I search 11 crystals of space group I2_12_12_1 for a Debye temperature of 256 K, allowing 7 K. One candidate at a time, I compute the Debye temperature with r2SCAN in VASP 6.6.1. I start from the mean nearest-neighbour distances found in earlier calculations, listed here for each candidate.

```
candidate	mean nearest-neighbour distance (Å)
CdSiAsP	2.37
SiGe	2.38
AlGaBiAs	2.54
CdSiSbAs	2.52
SiSn	2.50
AlGaAsP	2.39
InAgTeSe	2.68
MgSiAsP	2.36
MgGeSbAs	2.56
AlGaSbAs	2.52
MgGeAsP	2.42
```

In earlier results for crystals of space group I2_12_12_1, the Debye temperature is mostly lower when the mean nearest-neighbour distance is larger. This tells me which candidate to try. My first choice is MgGeAsP, which gives 349 K. The result is above the target. Next I try CdSiSbAs, whose mean nearest-neighbour distance is larger (2.52 Å), and obtain 262 K. That matches the target of 256 K within the tolerance, so I stop here.